The biaxial strain in the (100) plane at which Ca2GeO4 (I4/mmm) reaches a desired mean nearest-neighbour distance

This search asks which biaxial strain in the (100) plane gives Ca2GeO4 (I4/mmm) a mean nearest-neighbour distance of 1.996 Å, to within 0.001 Å. Each step is a CHGNet 0.3.0 calculation in the chgnet package. Each candidate setting must come from this list: -0.75, 0, +0.75 and +1.5 %.

A first calculation at +0.75 % yields 2.015 Å.

The value so far is too high. Since stretching a crystal usually moves its atoms apart, the next run moves to -0.75 %, which gives 1.996 Å.

The value falls inside the tolerance around the target, which ends the search after two runs.